Finding the biaxial strain in the (0001) plane that gives Zn3HgS4 (P3m1) the wanted strain normal to the plane

In this exercise, the biaxial strain in the (0001) plane is varied until the strain normal to the plane of Zn3HgS4 (P3m1) lies within 0.10 % of 1.40 %. The strain normal to the plane is calculated with r2SCAN in the unnamed code. Keep in mind that calculations are possible at -2, -1, +1 and +2 % only.

A first calculation at +1 % yields −0.67 %. So far the result is too low, and it is known that a crystal that is stretched in a plane usually gets thinner across it. The search therefore continues with −1 % and obtains 0.67 %. The last two runs, joined by a straight line, point to about −2.1 %. At −2 %, the nearest setting available, the result is 1.35 %. Since this is within the tolerance, no further runs are needed. In total the search took three runs.